GeSnSb2Te5 (Cm): density against strain along [100] under uniaxial stress

The density of GeSnSb2Te5 (Cm) should come to 5.78 g/cm³, within 0.01 g/cm³. Runs with PBE in CP2K 2026.2 search for the strain along [100] under uniaxial stress that gives it. The only available settings are 0, +0.75, +1.5 and +2.25 %.

Starting at 0 % gives 5.81 g/cm³.

Stretching a crystal usually lowers its density. With the current value too high, the next setting is +0.75 %, which yields 5.78 g/cm³.

This meets the target of 5.78 g/cm³ within tolerance, and no further runs are needed.